Candidate search for a given density among crystals of space group Pm

11 crystals of space group Pm are candidates. Goal: density 4.66 g/cm³ within 0.30 g/cm³. The density of each is computed in turn with PET-OMat-S in UPET. Known mean atomic mass for all candidates:

| candidate | mean atomic mass (u) |
|---|---|
| Al2Ga4P3N3 | 38.98 |
| HfTa2WMo2C6 | 82.35 |
| Hf2TiSiO8 | 46.74 |
| Pt5IrSi5Ge | 115.06 |
| Si3Ge5C4 | 41.29 |
| Hf2WSiO8 | 58.07 |
| ScAl2GaN4 | 28.08 |
| Al4Te2SeS | 59.27 |
| Ga3In3SbAs2P3 | 76.51 |
| Pd2Ru2Si3Ge | 71.48 |
| Si8GeSnC6 | 30.51 |

Earlier results for crystals of space group Pm show that those with a higher mean atomic mass mostly have a higher density. This guides the choice of candidates.

The search begins with Hf2WSiO8, which gives 8.42 g/cm³. A candidate with a lower mean atomic mass should bring the value down. The next one is Si8GeSnC6, whose mean atomic mass is 30.51 u, and it gives 3.91 g/cm³. From a straight line through the last two points, the target corresponds to a mean atomic mass of about 35.09 u. Al2Ga4P3N3, at 38.98 u, comes nearest among those left and yields 4.13 g/cm³. That is too low. Next comes a crystal with a higher mean atomic mass: Si3Ge5C4, at 41.29 u. It gives 4.59 g/cm³. This crystal satisfies the search for 4.66 g/cm³. Total: four runs.